For EuPd2Sn2 (P4/nmm), the aim is a volume per atom of 23.48 Å³ within 0.02 Å³, reached by varying the biaxial strain in the (100) plane. The runs use PET-OMat-S in UPET. Runs can be carried out at -0.75, 0, +0.75 and +1.5 %, and at no other setting.

Starting at 0 %, the calculation returns 23.37 Å³. It is known that stretching a crystal usually gives it more volume. As the result so far is too low, the search moves to +0.75 %, where the value is 23.48 Å³. The target of 23.48 Å³ is thereby met within the tolerance, and the search ends after two runs.